The following runs, performed with MACE-MPA-0 in MACE, seek the biaxial strain in the (001) plane that brings the in-plane stress of Al5NiAg2 (Pmm2) to 1.14 GPa, with a tolerance of 0.20 GPa. Calculations are available only at the following settings: -2.4, -1.2, +1.2 and +2.4 %.

The first run, at -1.2 %, gives -1.18 GPa.

So far the result is too low. It is known that more stretching needs more tensile stress. The search therefore moves to +1.2 %, which yields 1.24 GPa.

With this result inside the tolerance, the search is complete after two runs.